**Finding the share of N replaced by P that gives BN (zinc blende) a chosen density**

The aim is to find the share of N replaced by P at which the density of BN (zinc blende) reaches 3.5 g/cm³, within 0.1 g/cm³. Calculations with PBEsol in SIESTA 5.4.2 answer this. The search is restricted to 0, 25, 50, 75 and 100 %, since runs are possible at these settings alone.

A first calculation is made at 75 %. It yields 3.1 g/cm³. The first value falls below the target. A second run at 50 % is needed to find the direction, and it gives 3.2 g/cm³. The direction was correct, but the step was too short. At 25 %, the result is 3.3 g/cm³. A larger step in the same direction is needed. The run at 0 % gives 3.5 g/cm³. This value is within the tolerance. The search ends after four runs.